**Search among crystals of space group R-3m that contain oxygen for a target band gap**

Among 16 crystals of space group R-3m that contain oxygen, the search looks for a band gap of 1.005 eV, allowing 0.100 eV. Each candidate is calculated separately with PBE in the unnamed plane-wave code.

Previous calculations provide the following formation energy for the candidates.

```
candidate   formation energy (eV/atom)
CaLi2Mn3O8                      -2.041
CoPdO2                          -0.837
HfNbO4                          -2.798
Mg4CdO5                         -2.313
InCuO2                          -1.114
RbKCu2O3                        -0.761
MgZn3Sn2O8                      -1.597
Mg3ZnSn2O8                      -2.016
MgCdO2                          -1.794
AuSbO2                          -0.571
Na2MgMn3O8                      -1.870
CsS2O6                          -0.582
LaCuO2                          -2.313
Rb2Sn2O3                        -1.412
LaOF                            -3.840
InAg3O2                         -0.204
```

Previous results on crystals of space group R-3m that contain oxygen indicate that the band gap is mostly smaller when the formation energy is higher. This trend directs the search.

The first candidate is RbKCu2O3. Its band gap comes out as 0.000 eV. Too low. A crystal with a lower formation energy is chosen, MgZn3Sn2O8 (-1.597 eV/atom), and gives 0.691 eV. The last two results define a straight line that reaches the target at a formation energy of about -1.977 eV/atom. The next candidate, Mg3ZnSn2O8 (-2.016 eV/atom), gives 1.242 eV. Fitting a straight line to the last two points places the target near a formation energy of -1.836 eV/atom. Na2MgMn3O8, with -1.870 eV/atom, is nearest among those left and yields 1.084 eV. The crystal meets the criterion, so no further candidate is needed. Total: four runs.